Choosing the thickness of a film with (110) faces for a desired mean nearest-neighbour distance in MnPd (CsCl type)

The mean nearest-neighbour distance of MnPd (CsCl type) depends on the thickness of a film with (110) faces, and the task is to find the setting at which it equals 2.6532 Å within 0.0030 Å. All calculations use SevenNet-0 in SevenNet. It should be kept in mind that the runs are restricted to the settings 4.3, 8.7, 13 and 17.4 Å.

The first calculation, at 13 Å, gives 2.6703 Å.

The value lies above the target. Since one run alone does not indicate the direction to take, a second calculation is done at 8.7 Å, which gives 2.6540 Å.

With this result the target of 2.6532 Å is met within the tolerance, and the search ends.